Take TaSe2 (CdI2 type). We change its biaxial strain in the (0001) plane until the density is 8.88 g/cm³, within 0.04 g/cm³. The calculations are r2SCAN+rVV10, done in VASP 6.6.1. Nothing between the listed points is computed. The available settings are -4.5, -3, -1.5 and 0 %.

The search begins at −4.5 %, which gives 8.99 g/cm³.

The value came out too high. What we know is that stretching a crystal usually lowers its density. So −3 % is the sensible next step. It gives 8.81 g/cm³. The target 8.88 g/cm³ is between two neighbouring settings, −4.5 % and −3 %. Each result is outside the tolerance. The closer of the two is −3 %, which gives 8.81 g/cm³. If we connect the two results with a straight line, it reaches the target at about −3.6 %.